The question was at which pressure the lattice parameter a of In7Cu2Ag2Au (P2) would be 5.2055 Å, with a tolerance of 0.0070 Å. It was answered by runs with PBEsol in GPAW 26.7.0. At no setting other than 0, 2, 4 and 6 GPa was a run possible.

Starting at 0 GPa, the calculation returned 5.3031 Å. It was known that pressure usually shortens the lattice parameters. As the value was too high, 2 GPa was chosen next, and it gave 5.2557 Å. A straight line through the last two runs reached the target at about 4.1 GPa. The nearest available setting, 4 GPa, gave 5.2104 Å. The target of 5.2055 Å was thereby met within the tolerance, and the search ended after three runs.

Each of the runs described above appears in the table below, in the order in which it was made.

```
pressure (GPa)   a (Å)
0               5.3031
2               5.2557
4               5.2104
```